# Finding the biaxial strain in the (001) plane that gives Sr2NbRuO6 (I4/m) a chosen strain normal to the plane

The question is at which biaxial strain in the (001) plane the strain normal to the plane of Sr2NbRuO6 (I4/m) reaches -0.9 %, within 0.1 %. Calculations with PBEsol+D3(BJ)-ATM in the unnamed code answer it. The available runs are limited to -1.5, -0.75, +0.75 and +1.5 %.

The first run, at -1.5 %, gives 1.0 %. The next run uses +0.75 % and gives -0.5 %. This choice follows from the last result, which was too high, and from the fact that a crystal that is stretched in a plane usually gets thinner across it. A linear estimate from the last two runs puts the target near +1.35 %. The closest available setting is +1.5 %, which gives -0.9 %. With this, the target is reached. Three runs were needed in total.